## Which strain along [001] under uniaxial stress gives ZrMoTe2Se2 (Cm) the volume per atom we want

What strain along [001] under uniaxial stress puts the volume per atom of ZrMoTe2Se2 (Cm) at 23.967 Å³? Within 0.020 Å³ is good enough. We try settings one by one with PBE+D3(BJ) in GPAW. Runs are possible at -1, 0, +1 and +2 %. That's the full list.

We start at 0 %. That gives 23.854 Å³.

So far the value is too low. We know that stretching a crystal usually gives it more volume. So the next setting is +2 %. It gives 24.063 Å³.

The straight line through the last two results reaches the target near +1.1 %. So next is +1 %, the closest we have. That gives 23.964 Å³.

Close enough to 23.967 Å³. We can stop.